This entry determines, by calculations with r2SCAN in the unnamed plane-wave code, the share of Ti replaced by Ge that brings the maximum zone-centre vibration frequency of TiO2 (Fd-3m) to 1120.32 cm⁻¹ within 5.00 cm⁻¹. Calculations are available at the following settings only: 0, 25, 50, 75 and 100 %.

The first calculation, at 75 %, yields 1097.96 cm⁻¹. With the value too low and only one run available, the direction is unknown, and a second run at 25 % returns 1037.96 cm⁻¹.

A linear estimate from the last two results places the target near 94 %. The closest setting that can be used is 100 %, which yields 1117.04 cm⁻¹. The result meets the target within the tolerance, and the search stops here, after three runs.